At which pressure does the volume per atom of Si5Ge (I-4m2) come to 19.62 Å³, within 0.04 Å³? This is answered with PBEsol in VASP. Values can be obtained at 0, 1, 2 and 4 GPa, but not in between.

The first setting is 1 GPa. It gives 20.23 Å³. So far the value is too high. It is known that pressure lowers the volume per atom. The search therefore moves to 2 GPa, which gives 20.02 Å³. A linear estimate from the last two runs puts the target near 3.9 GPa. The closest available setting is 4 GPa, which gives 19.63 Å³. With 19.63 Å³ at 4 GPa, the target of 19.62 Å³ is reached.